**A crystal with the wanted effective electron mass among crystals of space group C2**

This report tracks a search among 11 crystals of space group C2 for an effective electron mass of 0.28 mₑ within 0.07 mₑ, using mBJ in VASP, one candidate per run. The crystal structures were relaxed beforehand with r2SCAN.

The band gap of each candidate is known from earlier calculations:

| candidate | band gap (eV) |
|---|---|
| Ga3InHg2Se8 | 1.76 |
| MgGe2SnO7 | 4.75 |
| SnC3O8 | 4.84 |
| Al2Cu2TeS3 | 1.89 |
| Li4GeCO6 | 6.71 |
| Li3Cu5O4 | 1.58 |
| Li4ZrTiO6 | 4.05 |
| LuYSi2O7 | 7.05 |
| Cu2B2SeS3 | 2.15 |
| AlAgTeS | 1.95 |
| CaAlInTe2S2 | 2.99 |

Earlier results show that for crystals of space group C2 the band gap and the effective electron mass mostly rise together: a larger band gap, a larger effective electron mass. The choice follows this rule.

1. Run 1, Li4GeCO6: 2.28 mₑ.
2. Above target. The next candidate, Ga3InHg2Se8, has a smaller band gap of 1.76 eV and gives 0.19 mₑ.
3. A linear estimate from the last two results places the target near a band gap of 1.97 eV. The closest remaining candidate is AlAgTeS, at 1.95 eV, which gives 0.26 mₑ.

AlAgTeS gives 0.26 mₑ, which meets the target of 0.28 mₑ. Total: three runs.